Finding a crystal with a given lattice parameter c among crystals of space group Pnnm

This record follows a search through 10 crystals of space group Pnnm for a lattice parameter c of 4.086 Å, within 0.030 Å. Each candidate is calculated in turn with SevenNet-l3i5, using SevenNet 0.13.0. Each candidate's mean atomic mass is known in advance and appears in the table below.

\begin{tabular}{lr}
\hline
candidate & mean atomic mass (u) \\
\hline
La4Te3N2 & 107 \\
La4S3N2 & 76 \\
La4N2O3 & 70 \\
CuAuSn2 & 124 \\
OsS2 & 85 \\
CuPtGe2 & 101 \\
La4Se3N2 & 91 \\
MnCrSb2 & 88 \\
FeB4 & 20 \\
CuSe2 & 74 \\
\hline
\end{tabular}

Earlier results for crystals of space group Pnnm show that those with a higher mean atomic mass mostly have a larger lattice parameter c. This guides the choice of the next candidate.

The search begins with CuAuSn2, and the result is 4.331 Å. Since the result exceeds the target, the next choice is La4Te3N2, whose mean atomic mass of 107 u is lower. It yields 4.199 Å. From a linear estimate based on the last two results, the target should lie at a mean atomic mass of roughly 92 u. We take La4Se3N2, whose mean atomic mass of 91 u is nearest, and get 4.128 Å. Drawing a straight line through the last two results, we expect the target near a mean atomic mass of 82 u. OsS2, with 85 u, is the nearest remaining candidate and gives 3.571 Å. Since the value falls short of the target, MnCrSb2 was taken next because of its higher mean atomic mass of 88 u. The result is 4.074 Å. This crystal meets the target of 4.086 Å, and the search stops after five runs.